**Si3GeC4 (Pmm2): choice of pressure for a target density**

At what pressure does the density of Si3GeC4 (Pmm2) reach 3.74 g/cm³, within 0.01 g/cm³? Calculations with rev-vdW-DF2 in Quantum ESPRESSO 7.5 answer this. The settings that can be computed are 0, 1, 2 and 4 GPa.

The search starts at 2 GPa. The result there is 3.82 g/cm³.

The value so far is too high. It is known that pressure raises the density. The next setting is therefore 0 GPa. It gives 3.74 g/cm³. That is within the allowed distance from 3.74 g/cm³. The search is complete.